Which of the crystals that contain cadmium has the wanted volume per atom

The question is which of 12 crystals that contain cadmium has a volume per atom of 35.098 Å³, within 0.900 Å³. The volume per atom is calculated with PBE in VASP 6.6.1, one candidate at a time. Already known for all of them, the mean atomic mass is shown in the following table.

| candidate | mean atomic mass (u) |
|---|---|
| Mg2CdBiCl3 (P4/mmm) | 68.05 |
| Nd4CdNi (F-43m) | 124.68 |
| CaCdPCl (Pmm2) | 54.73 |
| ScCd2Ru (Heusler) | 92.71 |
| CdAg (WC type) | 110.14 |
| HfCdO3 (R3c) | 67.78 |
| CdHg4Te5 (I-4m2) | 155.28 |
| ZrTa2CdO8 (Cm) | 57.79 |
| ZnCd2HgTe4 (I-4) | 125.15 |
| Cd4TeSe3 (Pmm2) | 101.77 |
| ZrHfCd2O6 (I4/m) | 59.05 |
| MgCdCo2O4 (Pm) | 39.82 |

Earlier results for crystals that contain cadmium show that those with a higher mean atomic mass mostly have a larger volume per atom, and this guides the choice of candidates.

1. The first candidate is MgCdCo2O4, with a calculated volume per atom of 13.151 Å³.
2. As the result is too low, the search moves to a higher mean atomic mass and takes ZnCd2HgTe4 (125.15 u), which comes out at 34.565 Å³.

The result lies within the allowed deviation from the target, and this crystal ends the search.